The task is to find the pressure at which AlFeBi2O6 (C2/m) has a volume per atom of 10.973 Å³, to within 0.030 Å³. The calculations use PBEsol in VASP. Only the following settings are available for runs: 0, 2, 4 and 8 GPa.

A first calculation at 2 GPa yields 10.896 Å³. Here pressure lowers the volume per atom. With the value so far too low, that places the next run at 0 GPa, and the result there is 11.034 Å³. We are left with two neighbouring settings, 0 GPa and 2 GPa, whose results bracket the target of 10.973 Å³ without either falling within the tolerance. The closer result belongs to 0 GPa: 11.034 Å³. A straight line through both results meets the target at about 0.9 GPa.